### GaN (wurtzite): setting the electron affinity with the thickness of a film with (11-20) faces

The question here is at which thickness of a film with (11-20) faces the electron affinity of GaN (wurtzite) reaches 3.36 eV, within 0.01 eV. We answer it with PBE0@PBE calculations in GPAW 26.7.0. Before these calculations, all structures were relaxed with PBEsol. The available settings are limited to 4.8, 8, 11.1 and 14.3 Å.

We start at 14.3 Å and get 3.30 eV.

The first run already used a setting at one end of the range, and its result came out too low. That leaves only the settings on one side, so the next run uses 8 Å, which gives 3.36 eV.

That is within the tolerance, so the search ends here.